Which of 8 films with (010) faces that contain antimony has a maximum atomic spin moment of 1.669 μB, within 0.040 μB? The maximum atomic spin moment is computed one candidate at a time with PBE in VASP. Here are the candidates with their mean nearest-neighbour distance, taken from earlier calculations:

```
candidate,crystal structure,film,mean nearest-neighbour distance (Å)
Fe2SnSb3(010),–,"13 Å, Sn at the surface",2.5483
CrSb2(010),Pnnm,13.8 Å,2.7309
FeSb2(010),–,"10 Å, Sb at the surface",2.5630
Fe3Sn2Sb4(010),–,"10 Å, Sn at the surface",2.5523
Fe2Sb3P(010),–,"13 Å, P at the surface",2.4095
Fe3Sb4As2(010),–,"10 Å, As at the surface",2.4641
Fe2Sb3As(010),–,"13 Å, As at the surface",2.4688
Fe3Sb4P2(010),–,"10 Å, P at the surface",2.3624
```

Earlier results for films with (010) faces that contain antimony show that a larger mean nearest-neighbour distance mostly goes with a larger maximum atomic spin moment, which guides the choice here. First candidate FeSb2(010), result 2.009 μB. Too high. A smaller mean nearest-neighbour distance should help, so Fe2SnSb3(010) (2.5483 Å) comes next and yields 1.646 μB. That is the one, so no further candidates need to be checked.